The aim is to find the biaxial strain in the (0001) plane at which HfSiC2 (P3m1) has a Young's modulus of 149.5 GPa, to within 0.8 GPa. The runs use PBEsol in Quantum ESPRESSO. The settings available for the runs are -1.6, -0.8, 0, +0.8 and +1.6 %, and no others.

We start at 0 % and get 164.3 GPa. Since the value is too high and one run cannot tell the direction, we also run at -0.8 %. The result is 159.4 GPa.

The linear estimate from the last two runs puts the target near -2.42 %. We run at -1.6 %, the closest setting available, and get 149.9 GPa. The value lies within the tolerance of the target, so no further runs are needed.